# Tuning the band gap of SrO (rock salt) by share of Sr replaced by Ca

This search looks for the share of Sr replaced by Ca at which SrO (rock salt) has a band gap of 3.203 eV, within 0.006 eV. Each run uses PBEsol in Quantum ESPRESSO. Runs are available only at 0, 25, 50, 75 and 100 %.

At 75 %, the first run gives 3.255 eV. This is above the target. A second run at 100 % is needed to see the trend. It gives 3.550 eV. The direction was wrong. At 25 %, on the other side, the result is 3.220 eV. The step went the right way. It did not reach the target, so 0 % is next. It gives 3.205 eV. This value lies close enough to the target of 3.203 eV. The search is complete.